I looked for a crystal among 11 crystals that contain zirconium with a formation energy of -2.9411 eV/atom, within 0.1000 eV/atom, calculating the formation energy for one candidate at a time with PBEsol in SIESTA.

The table below gives the known mean atomic mass for every candidate.

```
candidate	structure	mean atomic mass (u)
ZrAu4S4	I-42m	111.93
Zr2NbN3	P-3m1	52.90
Zr4W3N7	C2/m	72.46
ZrHfMo2N4	P2/m	64.71
ZrVGe4	F222	72.11
ZrHfTi2N4	Pmmm	52.68
Ba2ZrHfO6	Fm-3m	64.04
Zr2HfGeO8	Amm2	46.80
Zr4CoCu	I422	81.23
ZrRu3N4	Cmmm	56.31
SrCaZr2O6	I-42m	40.61
```

In earlier results for crystals that contain zirconium, the ones whose mean atomic mass is higher mostly have a formation energy that is higher. This trend, which I apply only within crystals that contain zirconium, guided the choice. The formation energy of ZrAu4S4, the first candidate, is -0.2735 eV/atom. Since the result exceeds the target, the next candidate has a lower mean atomic mass. I took ZrVGe4 (72.11 u) and obtained -0.3741 eV/atom. Because this is too high, I picked SrCaZr2O6 next, with a lower mean atomic mass (40.61 u). The calculation yields -3.5599 eV/atom. Drawing a straight line through the two most recent results gives a mean atomic mass of roughly 46.73 u. I therefore calculated Zr2HfGeO8 (46.80 u), the nearest candidate left, and obtained -3.0099 eV/atom. The search therefore ends here, with this crystal as the one sought.